Tuning the lattice parameter a of ZnSiN2 (R-3m) by share of Zn replaced by Mg

Question: at which share of Zn replaced by Mg does the lattice parameter a of ZnSiN2 (R-3m) reach 2.8479 Å, within 0.0004 Å? Calculations with PBE in Quantum ESPRESSO answer it. The calculations can be done at 0, 25, 50, 75 and 100 % and at no other setting.

A first calculation at 50 % yields 2.8466 Å.

This is too low. One run does not show the direction. A second run at 25 % gives 2.8437 Å.

The step went the wrong way. At 100 %, on the opposite side, the value is 2.8506 Å.

A straight line through the last two runs reaches the target at about 71 %. The nearest available setting is 75 %. It gives 2.8479 Å.

The tolerance is met. The search stops here.